Target for this series: a density of states near the Fermi level of 1.1 states/eV per atom for HfTiC (Cmmm), within 0.1 states/eV per atom, by adjusting the thickness of a film with (100) faces. Calculations are done with PBE in VASP. It should be recorded that runs were possible at 3.5, 7.1, 10.6 and 14.1 Å and at no other settings.

The series began at 3.5 Å, with a result of 1.5 states/eV per atom.

Because the first run was made at the extreme setting and its result was too high, the search can proceed in one direction only. The run at 7.1 Å followed and gave 1.1 states/eV per atom.

The result agrees with the target of 1.1 states/eV per atom within the tolerance, so no further runs are needed. The search took two runs.